Biaxial strain in the (100) plane required for a given density of SiO2 (I-42d)

Target: a density of 2.40 g/cm³ for SiO2 (I-42d), within 0.01 g/cm³. Variable: biaxial strain in the (100) plane. Method: SCAN+rVV10 in VASP. The settings at which a run can be performed are -2.4, -1.2, 0 and +1.2 %, and no intermediate values are available.

The first run, at 0 %, gives 2.27 g/cm³.

−2.4 % is chosen next because the value so far is too low and stretching a crystal usually lowers its density. It gives 2.40 g/cm³.

That lies within the tolerance, so no further run is needed. Total: two runs.